Finding the pressure that gives AlAgTe2 (Amm2) a chosen lattice parameter b

In this part I wanted to find out at which pressure the lattice parameter b of AlAgTe2 (Amm2) reaches 3.857 Å, within 0.002 Å. To answer this I ran calculations with LDA in CP2K. Runs were possible only at 0, 0.5, 1 and 2 GPa, so I had to choose from these values.

My first run, at 0 GPa, gave 3.880 Å.

Because pressure usually shortens the lattice parameters, and my value was too high, I tried 1 GPa next and obtained 3.858 Å.

That is close enough to the target of 3.857 Å, and the search ended after two runs.